Objective: find the biaxial strain in the (001) plane at which the density of NiW (P4/mmm) reaches 15.942 g/cm³ within 0.020 g/cm³. Each run is a PBEsol calculation in GPAW. Runs are available only at the following settings: -3.6, -2.4, -1.2 and 0 %.

First run: setting 0 %, result 15.530 g/cm³. Because stretching a crystal usually lowers its density, and the value obtained so far is too low, the search moves to -2.4 %. This run gives 15.789 g/cm³.

From a linear estimate the target lies at about -3.8 %. At -3.6 %, the nearest available setting, the value is 15.955 g/cm³. This value lies within the tolerance around the target of 15.942 g/cm³, so the search stops here.